Search over the shear strain between [001] and [110] for a target Fermi velocity in ZnAu (CsCl type)

Calculations with AM05 (Elk) are used to find the shear strain between [001] and [110] that brings the Fermi velocity of ZnAu (CsCl type) to 14.89 ×10⁵ m/s, within 0.01 ×10⁵ m/s. Geometries were taken from a preceding PBE relaxation. Calculations are available only at the following settings: 0, +1.5, +3 and +4.5 %.

The search starts at 0 %, giving 15.12 ×10⁵ m/s. With the first result, obtained at the end of the range, exceeding the target, the remaining candidates all lie on one side. +3 % follows and yields 14.98 ×10⁵ m/s.

A straight line through the last two runs reaches the target at about +4.9 %. The nearest available setting, +4.5 %, gives 14.88 ×10⁵ m/s. This lies within the tolerance, and the search ends.